Screening of crystals that contain germanium for a chosen value of the density

Using VASP at the PBEsol level, I search 11 crystals that contain germanium for a density of 7.70 g/cm³, with a tolerance of 0.20 g/cm³, calculating one candidate at a time.

The following table lists the mean atomic mass of all candidates, which is known beforehand.

| candidate | structure | mean atomic mass (u) |
|---|---|---|
| Hf2Si3Ge | C2 | 85.64 |
| Si5GeSb8 | Cc | 84.80 |
| WGeO5 | Amm2 | 48.07 |
| MnCoSiGe | P2_1 | 53.65 |
| HfSi2Ge2C | Imm2 | 65.32 |
| Si6GeC5 | R3 | 25.10 |
| Si14GePb | P-4m2 | 42.06 |
| NiGe2 | CdI2 type | 67.98 |
| TiGe2S2O4 | P1 | 35.69 |
| ZrSi4GeO12 | C2 | 26.01 |
| Ge2Sn5Pb3 | R3m | 136.04 |

I guide the selection by a trend seen in earlier results for crystals that contain germanium: a higher mean atomic mass mostly comes with a higher density. Si6GeC5 is calculated first and gives 3.54 g/cm³. With the result below the target, I move to Hf2Si3Ge, whose mean atomic mass of 85.64 u is higher. The calculation gives 8.83 g/cm³. Following a straight line through the last two results, the target should lie near a mean atomic mass of 72.71 u. The closest remaining candidate, NiGe2 at 67.98 u, gives 7.65 g/cm³. I therefore take this crystal as the one I was looking for, since its result meets the target within the tolerance. In total I made three runs.